**Finding the share of As replaced by P that sets the volume per atom of AlAs (zinc blende)**

This search looks for the share of As replaced by P at which the volume per atom of AlAs (zinc blende) comes to 20.765 Å³, within 0.100 Å³. Each run uses LAK in VASP 6.6.1. Only the values 0, 25, 50, 75 and 100 % can be sampled in the calculations.

The first run, at 0 %, gives 23.538 Å³. Run one used the outermost setting, and the value came out too high. The remaining settings are all on one side. The search moved to 25 %. This run gave 22.806 Å³.

A linear estimate from the last two runs puts the target near 95 %. The closest setting is 100 %. It gives 20.769 Å³. This value is close enough to the target. The search is complete after three runs.